Which of 12 crystals that contain antimony has an elastic constant C12 of 30.68 GPa, within 1.00 GPa? Candidates are calculated one at a time with SevenNet-0 in SevenNet. Earlier calculations already give the volume per atom of every candidate, listed below.

```
candidate	volume per atom (Å³)
AuSbTe2 (P3m1)	36.51
B2SbAs (P-4m2)	16.12
NiSnSb2 (R3m)	28.76
Al2SbAs (P3m1)	26.67
GaAlSb2 (R3m)	30.21
Fe4SbP (P4mm)	13.30
Al2Ga5SbAs6 (R3m)	24.60
InSb (wurtzite)	36.55
CsSb2Se6 (Fd-3m)	33.09
Al2SbP (P-4m2)	24.77
KNaSb2O6 (R3)	15.41
Ga4SbAsP2 (P-42m)	23.29
```

Guiding the choice: in earlier results for crystals that contain antimony, those with a larger volume per atom mostly had a lower elastic constant C12.

1. Starting with Fe4SbP, the result is 106.33 GPa.
2. With the value too high, InSb comes next for its larger volume per atom of 36.55 Å³, and it gives 30.34 GPa.

That matches the target within tolerance, and the search ends with this crystal.